**Searching crystals of space group P4mm for a target volume per atom**

Here we go through 11 crystals of space group P4mm, calculating the volume per atom of one at a time with PET-OMAD-S in UPET, until one reaches 17.11 Å³ within 0.50 Å³. For guidance, the table below gives the known mean atomic mass of each candidate.

```json
[
  {"candidate": "Ca2LaPC", "mean atomic mass (u)": 52.41},
  {"candidate": "TiVMnFe", "mean atomic mass (u)": 52.40},
  {"candidate": "InAg2SbO5", "mean atomic mass (u)": 59.15},
  {"candidate": "KNbO3", "mean atomic mass (u)": 36.00},
  {"candidate": "Ba2SrTi3O9", "mean atomic mass (u)": 43.32},
  {"candidate": "HfTaV2Ge2", "mean atomic mass (u)": 101.10},
  {"candidate": "CsRbAgBiBr6", "mean atomic mass (u)": 101.47},
  {"candidate": "Al10Co2Cu2Ir", "mean atomic mass (u)": 47.13},
  {"candidate": "BaNbAg2Sb4", "mean atomic mass (u)": 116.63},
  {"candidate": "RbNbO3", "mean atomic mass (u)": 45.27},
  {"candidate": "Mg3Ag13", "mean atomic mass (u)": 92.20}
]
```

Earlier results for crystals of space group P4mm show that those with a higher mean atomic mass mostly have a larger volume per atom. This guides the choice of candidates. For Ba2SrTi3O9, the first candidate, the volume per atom is 12.41 Å³. That falls short. A crystal with a higher mean atomic mass is next, namely InAg2SbO5 at 59.15 u, giving 14.47 Å³. This is too low, so we go to a crystal with a higher mean atomic mass: Mg3Ag13, whose mean atomic mass is 92.20 u. It gives 16.84 Å³. This crystal is the one we were looking for.